This search covers 11 crystals that contain gallium. The aim is a band gap of 0.28 eV, with a tolerance of 0.03 eV, and the band gap is computed with LDA in SIESTA for one candidate at a time. The crystal structures were relaxed beforehand with PBE+D3(BJ), a different method from the one used for these values. The following table lists the mean atomic mass of each candidate, known before the search.

\begin{tabular}{lrr}
\hline
candidate & structure & mean atomic mass (u) \\
\hline
GaSb3Te3Se3 & Cm & 105 \\
GaB5P2N4 & Amm2 & 20 \\
AlGa3Te2Se2 & Cm & 81 \\
Ga3AlN4 & Imm2 & 37 \\
GaSbTeSe2 & R3m & 95 \\
Ga5In3Te3Se5 & P3m1 & 92 \\
GaIn3S4 & P3m1 & 68 \\
AlGaTl2Se3S & P3m1 & 97 \\
Ga2TeSe & P-3m1 & 87 \\
GaSe & P6\_3mc & 74 \\
NbGaS4 & P-6m2 & 48 \\
\hline
\end{tabular}

A useful guide comes from earlier results for crystals that contain gallium: where the mean atomic mass is higher, the band gap is mostly smaller. Our first calculation was for AlGaTl2Se3S. Its band gap is 0.00 eV. This falls short of the target. A candidate with a lower mean atomic mass is needed, and AlGa3Te2Se2, with a mean atomic mass of 81 u, gives 0.39 eV. The last two results define a straight line that reaches the target at a mean atomic mass of about 86 u. Among those left, Ga2TeSe is closest (87 u), and its result is 0.27 eV. This crystal is the one we were looking for, so the search stops here.